Aim: find the share of Ge replaced by Hf at which the density of Si3Ge3N8 (Imm2) reaches 6.3 g/cm³, within 0.1 g/cm³. Calculations with PBEsol in Quantum ESPRESSO 7.5 answer this. The choice of setting is limited to 0, 33.3, 66.7 and 100 %.

The first run, at 0 %, gives 5.4 g/cm³. The value from the first run is too low. That run used an extreme setting, so only one direction is left. We take 33.3 % next. The result is 6.3 g/cm³. This matches 6.3 g/cm³ within the tolerance. The search stops after two runs.